**Tuning the density of Sc3Al2InN6 (P3m1) by pressure**

The density of Sc3Al2InN6 (P3m1) should come to 5.186 g/cm³, within 0.009 g/cm³. I search over the pressure, with PBEsol in VASP 6.6.1. I can only run the calculation at 0, 2, 4, 6 and 8 GPa.

At 6 GPa the result is 5.255 g/cm³.

So far the result is too high. I know that pressure raises the density. That points to 2 GPa, and there I got 5.167 g/cm³.

The results at 2 GPa and 6 GPa bracket the target. At 4 GPa, between them, I get 5.212 g/cm³.

I found no setting within the tolerance. Between the neighbours 2 GPa and 4 GPa the result passes 5.186 g/cm³, at about 2.8 GPa if I draw a straight line. The nearer of the two is 2 GPa, with 5.167 g/cm³.